Which of 13 crystals that contain zinc has a band gap of 2.605 eV, within 0.100 eV? The band gap is calculated for one candidate at a time, with PBEsol in Quantum ESPRESSO 7.5. Values of the formation energy from earlier calculations are available for all candidates and are listed below.

```
candidate     structure  formation energy (eV/atom)
Mg5Zn2O7           Immm                     -2.3839
Zn2CuAuSi2         F222                      0.0839
TiZnGaIr          F-43m                     -0.5200
BaZnF4           Cmc2_1                     -3.1086
LaZn2              Imma                     -0.3486
ZnCdTe2           P-4m2                     -0.3681
MgZn3Se4            R3m                     -0.7887
ZnCd3S4              Cm                     -0.6604
Zn3Hg3Te4Se2       P3m1                     -0.2655
ZnAlPS              R3m                     -0.7091
Mn3Zn4Au           Cmmm                      0.0159
MgZnCu2         Heusler                     -0.0892
Zn3SO2           Cmc2_1                     -1.2188
```

For crystals that contain zinc, earlier results indicate that a higher formation energy mostly goes with a smaller band gap, and the choice of candidates is guided by this.

The first candidate is LaZn2, and its band gap comes out as 0.000 eV.

The result falls short of the target. The next candidate therefore has a lower formation energy: Mg5Zn2O7 (-2.3839 eV/atom), which gives 2.541 eV.

Since this is within the tolerance, this crystal is the one that was looked for.